## Crystals of space group P3m1 that contain sulfur with a prescribed effective electron mass

Task: find, among 8 crystals of space group P3m1 that contain sulfur, a crystal whose effective electron mass is 0.198 mₑ (tolerance 0.004 mₑ). Method: mBJ, program: VASP 6.6.1, one candidate per run. The structures used here are those relaxed with PBE.

The table gives the band gap of the candidates, taken from earlier calculations.

| candidate | band gap (eV) |
|---|---|
| BeCd2SeS2 | 2.105 |
| Mg2Zn4Se5S | 2.901 |
| ZnHgS2 | 1.588 |
| Cd4Hg2Se5S | 0.920 |
| Zn5HgS6 | 2.055 |
| Zn3HgS4 | 1.991 |
| Mg2SeS | 4.186 |
| Zn6Hg2SeS7 | 1.958 |

Among crystals of space group P3m1 that contain sulfur, a larger band gap has mostly gone with a larger effective electron mass in earlier results. The search uses this as a guide.

Zn6Hg2SeS7 is calculated first and gives 0.258 mₑ. The last result is too high, so the next candidate has a smaller band gap: Cd4Hg2Se5S, with 0.920 eV. It gives 0.133 mₑ. Fitting a straight line to the last two results gives a band gap of roughly 1.460 eV. Of those left, ZnHgS2 (1.588 eV) is nearest, and its value is 0.200 mₑ. The tolerance is met, and the search ends with this crystal.